# Choosing the biaxial strain in the (11-20) plane that gives ZnO (wurtzite) a target volume per atom

Here is a search problem. For ZnO (wurtzite), at which biaxial strain in the (11-20) plane does the volume per atom come to 12.51 Å³ within 0.03 Å³? The runs use PBE in GPAW 26.7.0. Only the settings -3, -1.5, 0, +1.5 and +3 % are open to us, so we work with these.

As a starting point we take 0 %, which gives 12.34 Å³.

The value so far is too low. Since stretching a crystal usually gives it more volume, the next setting should be +3 %. It gives 12.70 Å³.

Using a linear estimate through the last two points gives about +1.4 %. The nearest setting is +1.5 %, and there the value is 12.51 Å³.

That is close enough to the target of 12.51 Å³, and we can stop.